### Matching a wanted change in volume per atom within indium-doped crystals

Which of 10 indium-doped crystals has a change in volume per atom of 3.67 %, within 0.10 %? The change in volume per atom is calculated with SevenNet-0+D3(BJ) in SevenNet 0.13.0, one candidate at a time. For each candidate, the distance to the site's neighbours from earlier calculations is as follows.

```json
[
  {"candidate": "Al5GaAs6", "crystal structure": "P3m1", "defect": "In-doped, cell of 36 atoms", "mean distance to neighbours (Å)": 2.61},
  {"candidate": "Zn5CdTe5S", "crystal structure": "P3m1", "defect": "In-doped, cell of 48 atoms", "mean distance to neighbours (Å)": 2.80},
  {"candidate": "SnS2", "crystal structure": "CdI2 type", "defect": "In-doped, cell of 27 atoms", "mean distance to neighbours (Å)": 2.63},
  {"candidate": "TiSn2Se6", "crystal structure": "P-3m1", "defect": "In-doped, cell of 36 atoms", "mean distance to neighbours (Å)": 2.73},
  {"candidate": "ZnCd3Se4", "crystal structure": "P-43m", "defect": "In-doped, cell of 32 atoms", "mean distance to neighbours (Å)": 2.64},
  {"candidate": "HfTiSn2S8", "crystal structure": "P3m1", "defect": "In-doped, cell of 36 atoms", "mean distance to neighbours (Å)": 2.61},
  {"candidate": "ScNbSi2O8", "crystal structure": "I-4m2", "defect": "In-doped, cell of 36 atoms", "mean distance to neighbours (Å)": 1.97},
  {"candidate": "SiS2", "crystal structure": "P2_1/c", "defect": "In-doped, cell of 36 atoms", "mean distance to neighbours (Å)": 2.47},
  {"candidate": "Mo2TeSe3", "crystal structure": "P3m1", "defect": "In-doped, cell of 24 atoms", "mean distance to neighbours (Å)": 2.83},
  {"candidate": "SnSe2", "crystal structure": "CdI2 type", "defect": "In-doped, cell of 27 atoms", "mean distance to neighbours (Å)": 2.77}
]
```

For indium-doped crystals, earlier results link a larger distance to the site's neighbours mostly to a smaller change in volume per atom. The search uses this to choose candidates.

For In-doped Zn5CdTe5S, the first candidate, the change in volume per atom is 0.15 %. The result is too low, so In-doped ScNbSi2O8 follows, with a smaller distance to the site's neighbours of 1.97 Å. It yields 4.93 %. Too high. Next is In-doped SiS2, whose distance to the site's neighbours is larger at 2.47 Å, giving 1.31 %. Distance to the site's neighbours of the wanted crystal, as inferred from the results and the search rule: between 1.97 Å and 2.47 Å. No untried candidate lies in this range, so the search stops here. The closest value, 4.93 %, belongs to In-doped ScNbSi2O8.